The target is a change in volume per atom of -4.642 %, with a tolerance of 0.200 %. The candidates are 13 point defects in crystals that contain antimony. The change in volume per atom comes from PBE calculations in VASP, one crystal at a time.

The table lists the distance to the site's neighbours of each candidate, taken from earlier calculations.

```
candidate   crystal structure                      defect  mean distance to neighbours (Å)
Ga2SbAs                 P-4m2   S-doped, cell of 32 atoms                             2.53
NiSb2                    Pnnm  Bi-doped, cell of 24 atoms                             2.75
Ga2SbP                   P3m1  Te-doped, cell of 36 atoms                             2.73
Ga3SbS4                I4/mmm  As-doped, cell of 32 atoms                             2.68
GaIn2Sb3                 P3m1                      25% Si                             2.70
Li2AgSb                  Cmcm  Te-doped, cell of 32 atoms                             3.05
In3SbAs2                   Cm                    16.7% Cd                             2.73
Ga3SbAs2                 P3m1                    8.33% Pb                             2.82
Ga3Sb2As                 P3m1   N-doped, cell of 24 atoms                             2.13
AlGa3InSb5                R3m  Si-doped, cell of 30 atoms                             2.54
GeSb2Te4                 R-3m  Al-doped, cell of 28 atoms                             2.88
Al5Sb2As2P                 Cm  Ge-doped, cell of 30 atoms                             2.47
AlIn3Sb3As               Pmmm                    8.33% Cd                             3.06
```

Among point defects in crystals that contain antimony, those with a larger distance to the site's neighbours mostly have a larger change in volume per atom. The search uses this as a guide.

AlIn3Sb3As with 8.33% Cd is calculated first. It gives -0.111 %.

This is too high. A crystal with a smaller distance to the site's neighbours is next: S-doped Ga2SbAs, with 2.53 Å. It gives -1.050 %.

The result is above the target. The next candidate should have a smaller distance to the site's neighbours. N-doped Ga3Sb2As, at 2.13 Å, gives -4.519 %.

This crystal is the match. The search took three runs.